In this exercise we look for the thickness of a film with (10-10) faces at which MgO (wurtzite) has an electron affinity of 2.22 eV, within 0.01 eV. The calculations are done with HSE06 in VASP 6.6.1. The calculations were done on structures relaxed beforehand with a separate method, PBEsol. Runs are available only at 5.7, 8.6, 11.4 and 14.3 Å, and no intermediate settings may be used.

At 14.3 Å, the starting point, the result is 2.16 eV. The value from the first run, made at an extreme setting, is too low. Because no setting lies further out on that side, the search must turn toward the others, and the next run, with 11.4 Å, gives 2.19 eV. We are closer but not yet there, so we continue in the same direction to 5.7 Å, where we find 2.27 eV. The results at 5.7 Å and 11.4 Å bracket the target, so we choose 8.6 Å between them. This gives 2.23 eV. That is close enough to 2.22 eV to meet the tolerance, and the search is therefore finished.